Finding the pressure at which CoCu (Cmmm) reaches a set volume per atom

I want the pressure that brings the volume per atom of CoCu (Cmmm) to 10.66 Å³, within 0.04 Å³, and I find it through PBEsol calculations in Quantum ESPRESSO. The available settings are 0, 5, 10 and 20 GPa. I cannot run the calculation at any other value.

The first run, at 0 GPa, gives 10.94 Å³. The value so far is too high. Since pressure lowers the volume per atom, I moved to 5 GPa, which gave 10.68 Å³. That is within the tolerance, so the search stops here.